For Zr3HfO8 (I-42m), the biaxial strain in the (100) plane is varied until the density is 7.119 g/cm³ within 0.010 g/cm³. Each run is a PBEsol calculation in VASP 6.6.1. Runs are possible only at -0.75, 0, +0.75 and +1.5 %.

Starting at -0.75 %: 7.372 g/cm³. Current result too high, and stretching a crystal usually lowers its density, so the search moves to 0 %. Result: 7.284 g/cm³. Drawing a straight line through the last two results puts the target near +1.41 %. Next run at +1.5 %, the nearest available, gives 7.115 g/cm³. Close enough to 7.119 g/cm³, and the search stops here.

Table of these runs, chronological:

```
strain (%)  density (g/cm³)
-0.75                 7.372
0                     7.284
1.5                   7.115
```